The question here was which of the 12 point defects in crystals that contain yttrium reaches a defect formation energy of 9.247 eV to within 0.500 eV. I used PBEsol in Quantum ESPRESSO and calculated the candidates one after the other.

Earlier calculations give the outward shift of the neighbours for every candidate. I list them below.

```
candidate  crystal structure                                              defect  mean outward shift of neighbours (Å)
YIn2N3                 P-3m1  N vacancy (next to 3 In and 3 Y), cell of 23 atoms                                  0.01
YSc2InN4                P2/m                  In-on-Y antisite, cell of 32 atoms                                 -0.01
LaYHf2O7                Imma                 Hf-on-La antisite, cell of 44 atoms                                 -0.22
YTaO4                   P2/c                        Ta vacancy, cell of 23 atoms                                  0.25
YSc5N6                 P-3m1           N vacancy (site 3 of 3), cell of 35 atoms                                  0.11
YRh2             cubic Laves                         Y vacancy, cell of 23 atoms                                 -0.06
LaY3N4                  Cmmm                        La vacancy, cell of 31 atoms                                  0.16
YSc2In2N5               R-3m                        Sc vacancy, cell of 29 atoms                                  0.17
YAlO3                   Imma                         Y vacancy, cell of 39 atoms                                  0.16
Y2Mn2O7                Fd-3m                        Mn vacancy, cell of 43 atoms                                  0.18
LaYTa2O8                  C2    Y-on-Ta antisite (site 1 of 2), cell of 24 atoms                                  0.26
YGa3N4                 P-43m                  Ga-on-Y antisite, cell of 32 atoms                                 -0.20
```

Since earlier results for point defects in crystals that contain yttrium show that a larger outward shift of the neighbours mostly means a higher defect formation energy, I used the outward shift of the neighbours to decide where to look next.

My first calculation was for the Hf-on-La antisite in LaYHf2O7, with a result of 2.591 eV. Since the result was below the target, I moved to a larger outward shift of the neighbours and tried the In-on-Y antisite in YSc2InN4 (-0.01 Å), which gave 3.973 eV. To bring the result up, I went to the La vacancy in LaY3N4, which has a larger outward shift of the neighbours (0.16 Å). Its result was 7.466 eV. A straight line through the last two results puts the target at an outward shift of the neighbours of about 0.25 Å. Of the candidates left, the Ta vacancy in YTaO4 (0.25 Å) comes nearest, and it gave 17.640 eV. From a linear estimate based on the last two results, the target should lie near an outward shift of the neighbours of 0.18 Å. The closest remaining candidate was the Mn vacancy in Y2Mn2O7, at 0.18 Å, which gave 9.815 eV. I drew a straight line through my last two results, which reaches the target at an outward shift of the neighbours of roughly 0.17 Å. I therefore chose the Sc vacancy in YSc2In2N5, whose outward shift of the neighbours is 0.17 Å, and got 9.394 eV. I took this crystal as the answer, having made six runs.